The question addressed is which pressure brings the lattice parameter c of NaBiS2 (P4/mmm) to 5.403 Å, within 0.004 Å. Answers are obtained from LDA calculations carried out in CP2K. Calculations are available only at the following settings: 0, 1, 2, 3 and 4 GPa.

At 0 GPa, the initial calculation yields 5.467 Å.

The result up to this point is too high. Given that pressure usually shortens the lattice parameters, the setting 2 GPa is examined next. It gives 5.425 Å.

Drawing a straight line through the two most recent points, one expects the target at roughly 3.0 GPa. The run at 3 GPa, the nearest available setting, gives 5.406 Å.

The target of 5.403 Å is thereby met within the tolerance, and the search stops here.